### Search over biaxial strain in the (001) plane for a chosen density of Hf2NiPtSi4 (Pm)

At which biaxial strain in the (001) plane does the density of Hf2NiPtSi4 (Pm) come to 9.92 g/cm³, within 0.01 g/cm³? Calculations with PET-OMat-S in UPET answer this. The data set covers -1.5, -0.75, 0, +0.75 and +1.5 % and no intermediate settings.

At 0 %, the starting run gives 9.99 g/cm³.

The value so far is too high. Since stretching a crystal usually lowers its density, the next run uses +1.5 %, which gives 9.85 g/cm³.

A linear estimate from the previous two runs gives about +0.75 %. Next comes +0.75 %, the nearest available setting, with 9.92 g/cm³.

That result is close enough to 9.92 g/cm³, and the search stops after three runs.